### Finding the right share of Hf replaced by Nb for a chosen Grüneisen parameter in HfC (rock salt)

The task is to find the share of Hf replaced by Nb at which HfC (rock salt) has a Grüneisen parameter of 1.596, within 0.010, using PBEsol calculations in Quantum ESPRESSO. Not every setting is open to calculation. Runs can be carried out at 0, 25, 50, 75 and 100 % only.

Starting at 100 %, the calculation gives 1.855. With the first run at a limit of the range and its value too high, the remaining candidates all lie on one side. Trying 50 % next gives 1.794.

The direction was right but the distance was not, so 25 % comes next, with a result of 1.764. Closer, but not close enough. Pushing on to 0 % gives 1.601. With that, the target of 1.596 is met within the tolerance after four runs.

The table below lists every run described above, in the order in which it was made.

| share replaced (%) | Grüneisen parameter at 300 K |
|---|---|
| 100 | 1.855 |
| 50 | 1.794 |
| 25 | 1.764 |
| 0 | 1.601 |